We look for the strain along [001] under uniaxial stress that brings the density of Mo (bcc) to 10.111 g/cm³, within 0.010 g/cm³, calculating each setting with r2SCAN in GPAW. The settings available for the runs are -2.4, -1.2, 0, +1.2 and +2.4 %, and no others.

Run one is at -1.2 %. It gives 10.234 g/cm³. So far the result is too high. We know that stretching a crystal usually lowers its density, so the next run uses 0 %. It gives 10.170 g/cm³. The linear estimate from the last two runs puts the target near +1.1 %. We run at +1.2 %, the closest setting available, and get 10.105 g/cm³. That is within the tolerance, and the search ends after three runs.

Here is every run from the steps above, listed in the order we made them.

```
strain (%)	density (g/cm³)
-1.2	10.234
0	10.170
1.2	10.105
```